Which of 8 films that contain indium has a surface energy of 0.474 J/m², within 0.010 J/m²? The surface energy is calculated for one candidate at a time with r2SCAN in GPAW 26.7.0. Earlier calculations provide the mean nearest-neighbour distance of every candidate. The table shows them.

\begin{tabular}{lrrr}
\hline
candidate & crystal structure & film & mean nearest-neighbour distance (Å) \\
\hline
Ga2InSbAs2(100) & Imm2 & 8.4 Å & 2.51 \\
AlIn2As3(100) & I-4m2 & 6.3 Å & 2.55 \\
Ga2InAs3(010) & Cmc2\_1 & 7.1 Å & 2.45 \\
YIn3(111) & Cu3Au type & 5.3 Å & 3.03 \\
AlInAs2(10-10) & P-3m1 & 6.7 Å & 2.66 \\
In2Pd(010) & I4/mmm & 3.7 Å & 2.74 \\
InP(11-20) & wurtzite & 6.3 Å & 2.53 \\
InCuSe2(110) & I-42d & 6.1 Å & 2.42 \\
\hline
\end{tabular}

Among films that contain indium, those with a larger mean nearest-neighbour distance mostly have a higher surface energy. Earlier results show this. The search uses it.

1. The first calculation, for AlIn2As3(100), gives 0.705 J/m².
2. The result is above the target, so a crystal with a smaller mean nearest-neighbour distance comes next. This is InCuSe2(110), with 2.42 Å. Its result is 0.402 J/m².
3. By a straight line through the last two results, the target lies near a mean nearest-neighbour distance of 2.45 Å. Ga2InAs3(010) comes closest among the rest (2.45 Å) and gives 0.558 J/m².

After three runs, the search stops here. The wanted crystal should have a mean nearest-neighbour distance from 2.42 Å to 2.45 Å. This follows from the results so far and the search rule. No remaining candidate lies in that window. The closest result was for InCuSe2(110), with 0.402 J/m².